Task: find which of 11 crystals that contain sulfur had an elastic constant C13 of 60 GPa, within 1 GPa. The elastic constant C13 was calculated with Stillinger-Weber in LAMMPS, one candidate at a time.

The volume per atom of each candidate was already known from earlier calculations:

```
candidate            volume per atom (Å³)
CdHg4S5 (I-4m2)                    25.071
Hg7Se2S5 (R3m)                     25.938
Cd4TeS3 (P3m1)                     26.872
Cd5HgTe3S3 (P3m1)                  29.128
Zn2Hg2TeSe2S (P3m1)                25.793
Cd4Te2SeS (P3m1)                   29.931
Hg5TeSeS3 (R3m)                    27.168
Zn3TeS2 (P3m1)                     22.885
Hg5Se2S3 (R3m)                     26.266
ZnHg2S3 (P3m1)                     23.201
Hg2TeS (P-4m2)                     29.085
```

For crystals that contain sulfur, earlier results showed volume per atom and elastic constant C13 moving in opposite directions: where the volume per atom was larger, the elastic constant C13 was mostly lower. The candidates were chosen accordingly.

1. Started with Cd5HgTe3S3, which gave 32 GPa.
2. The last result was below the target. Next was ZnHg2S3, chosen for its smaller volume per atom of 23.201 Å³, and it gave 60 GPa.

Its result lay within the tolerance, so this was the crystal looked for. The search ended after two runs.